Calculations in VASP 6.6.1 with r2SCAN+D3(BJ) are used here. They should find the biaxial strain in the (0001) plane at which In2Se3 (P-3m1) reaches a volume per atom of 25.65 Å³, within 0.04 Å³. For this search, the available settings are -2.4, -1.6, -0.8 and 0 %. Values in between cannot be calculated.

First try: 0 %. This gives 25.88 Å³.

We know that stretching a crystal usually gives it more volume. The current value is too high. This points to -1.6 % as the next setting. The result is 25.37 Å³.

By a straight line through the last two points, the target lies at about -0.72 %. The run at -0.8 %, the nearest setting, gives 25.63 Å³.

Close enough. The target of 25.65 Å³ is reached, and the search ends after three runs.

Below, the same runs are shown as a table, from first to last.

```
strain (%)  volume per atom (Å³)
0                          25.88
-1.6                       25.37
-0.8                       25.63
```